The minimum direct gap of GaAlN2 (P4/mmm) depends on the pressure. The setting at which it reaches 4.2 eV, within 0.1 eV, is located here by calculations with GLLB-SC in GPAW. Structural relaxation preceded these calculations and was carried out with PBEsol. Only the settings 0, 5, 10 and 20 GPa are accessible to calculation.

Starting at 0 GPa, one obtains 3.4 eV. The first run used a setting at one end of the available range, and its result was too low. Only settings on one side therefore remain, and the next run uses 5 GPa, which gives 3.6 eV. A straight line through the last two runs reaches the target at about 20.0 GPa. The nearest available setting is 20 GPa, which gives 4.2 eV. The run at 20 GPa, giving 4.2 eV, satisfies the target of 4.2 eV. In all, three runs were made.